## Screening crystals that contain palladium by mean nearest-neighbour distance

Target: a mean nearest-neighbour distance of 2.63 Å, within 0.03 Å. Candidates: 9 crystals that contain palladium. Each is calculated with PET-OMAD-S in UPET, one at a time.

For each candidate, the mean atomic mass is known in advance. The values are:

| candidate | mean atomic mass (u) |
|---|---|
| PdPt2IrSi4 (Pm) | 100.14 |
| PdB (Pnma) | 58.62 |
| Zn2PdPt (Pmmm) | 108.06 |
| Na2PdC2 (P-3m1) | 35.28 |
| NiPdPt2Si4 (Pm) | 83.45 |
| AuPdSb8 (C222) | 127.75 |
| Li2GaPd (F-43m) | 47.51 |
| PdSe (P4_2/m) | 92.70 |
| Co2PdSi6 (P-3m1) | 43.64 |

In earlier results for crystals that contain palladium, mean atomic mass and mean nearest-neighbour distance mostly rise together. We pick candidates with this in mind.

First candidate: NiPdPt2Si4. Result: 2.38 Å. This is too low. A crystal with a higher mean atomic mass is next: Zn2PdPt, with 108.06 u. It gives 2.64 Å. This crystal is the one that was looked for.